**The maximum zone-centre phonon frequency without LO shift of Sb2TeSeS (single layer) as a function of biaxial strain in its plane**

For Sb2TeSeS (single layer), the task is to locate the biaxial strain in its plane that gives a maximum zone-centre phonon frequency without LO shift of 214.3 cm⁻¹, with a tolerance of 2.0 cm⁻¹. The runs are done with PBE+D3(BJ) in CP2K. The calculations can only be run at the following settings: 0, +1.5, +3 and +4.5 %.

The first run, at 0 %, gives 247.4 cm⁻¹. Since the first run, made at the end of the range, gave a value that was too high, every setting that could lower it lies on the same side. We take +1.5 % next and find 236.3 cm⁻¹.

A linear estimate based on the last two runs places the target at roughly +4.5 %. At +4.5 %, the closest setting we can use, the result is 213.0 cm⁻¹. The result therefore meets the target of 214.3 cm⁻¹ within the tolerance, and we end the search.